# Finding the biaxial strain in the (010) plane that gives Co4NiPtRu2 (P2/m) a desired strain normal to the plane

At which biaxial strain in the (010) plane does the strain normal to the plane of Co4NiPtRu2 (P2/m) come to 1.23 %, within 0.20 %? We settle this by calculations with PBE in GPAW. Calculations are available only at the following settings: -3, -1.5, +1.5 and +3 %.

Starting at +3 %, the result is -1.83 %. The value so far is too low. Since a crystal that is stretched in a plane usually gets thinner across it, the next setting to try is -1.5 %, which gives 1.12 %. With that, the target is met within the tolerance, and the search ends.